### Matching a required elastic constant C33 within a set of crystals of space group R3m that contain carbon

For 15 crystals of space group R3m that contain carbon, the elastic constant C33 is calculated with MACE-MPA-0 in MACE 0.3.16, candidate by candidate, until one reaches 86.17 GPa within 20.00 GPa. Earlier calculations give the formation energy of each candidate, listed below.

```
candidate  formation energy (eV/atom)
NbVPC                           −0.60
HfTaVC2                         −0.52
GePb5C4                          1.23
TiMoCN                          −0.78
Sc2Hf3C4N                       −1.03
Zr3Ta4C7                        −0.78
Ti7TaC4                         −0.67
MgSiSeC                          0.11
NbWSiC                          −0.20
TaNb2VC4                        −0.51
Si5Ge4C                          0.23
TaNb3CO3                        −1.42
NbVSiC                          −0.47
ZrHfCO                          −1.86
HfSi4C5                         −0.11
```

In crystals of space group R3m that contain carbon, the elastic constant C33 is mostly lower when the formation energy is higher, as earlier results show. The search uses this trend to pick candidates. First calculated is TiMoCN. Its elastic constant C33 comes out as 355.97 GPa. With the value too high, Si5Ge4C follows, with a higher formation energy of 0.23 eV/atom. It yields 147.79 GPa. Too high. The next candidate, GePb5C4, has a higher formation energy of 1.23 eV/atom and gives 91.12 GPa. With this value inside the tolerance, the crystal is the one sought, and the workflow finishes after three runs.